Which of these 12 crystals that contain selenium has a mean nearest-neighbour distance of 2.5704 Å, within 0.0200 Å? We find out by running PBE in the unnamed plane-wave code on one candidate at a time.

For each candidate, the mean atomic mass is already known. Here it is:

```
candidate    structure  mean atomic mass (u)
CdAg2GeSe4       I-42m                 89.58
HfSeS              R3m                 96.51
MgZnCdHgSe4       Aem2                 89.82
CdHg4TeSe4        Imm2                135.83
Sr6SeCN2        P4/mmm                 64.47
Cd3Hg3Se5S        P3m1                113.83
CaNi2Se4        spinel                 67.62
ZrCdSeC           P3m1                 73.65
Pb4TeSe3           R3m                149.16
MgCdSeS           P3m1                 61.94
Si3Se2O4            C2                 34.02
K3PSe2S2          Fmm2                 46.29
```

If we look at earlier results for crystals that contain selenium, a higher mean atomic mass mostly comes with a larger mean nearest-neighbour distance. We choose the next candidate with that in mind.

We start with HfSeS, and its mean nearest-neighbour distance comes out at 2.5996 Å. That is too high, so we pick a crystal with a lower mean atomic mass: MgZnCdHgSe4, at 89.82 u, which gives 2.5572 Å. We hit the target with MgZnCdHgSe4, at 2.5572 Å, after two runs.